## Screening crystals that contain aluminium for a target band gap

This search looks for a crystal with a band gap of 2.57 eV, within 0.10 eV, among 13 crystals that contain aluminium. Each candidate is calculated separately with optB88-vdW as implemented in VASP 6.6.1. The crystal structures had been relaxed beforehand with PBEsol. The mean atomic mass of each candidate is already known and is listed below.

\begin{tabular}{lrr}
\hline
candidate & structure & mean atomic mass (u) \\
\hline
ScAlN2 & Pna2\_1 & 25.0 \\
TiTaAl2 & Amm2 & 70.7 \\
AlWAs & I4mm & 95.2 \\
AlIn3P4 & P-43m & 61.9 \\
Nb2Al5Cu2Rh5 & P4mm & 68.7 \\
LuYAl2O6 & P4/mmm & 41.4 \\
Al2SiGeO7 & Cm & 24.2 \\
ScAlO3 & R3c & 24.0 \\
Al5In3P8 & Cm & 45.4 \\
Al3InNi2 & Fmm2 & 52.2 \\
Y2Al3Ga3N8 & Pm & 36.2 \\
AlGaInN3 & Cm & 42.3 \\
Al3InAg2 & Fmm2 & 68.6 \\
\hline
\end{tabular}

For crystals that contain aluminium, earlier results indicate that the band gap is mostly smaller where the mean atomic mass is higher. This trend is used to select the next candidate.

AlIn3P4 is calculated first. Its band gap is 1.18 eV.

As the result lies below the target, AlGaInN3 is chosen next for its lower mean atomic mass of 42.3 u. It yields 1.26 eV.

The result is too low. The next candidate therefore has a lower mean atomic mass: ScAlN2, at 25.0 u, which gives 2.58 eV.

With this result the target of 2.57 eV is met within the tolerance, and the search among the crystals ends here.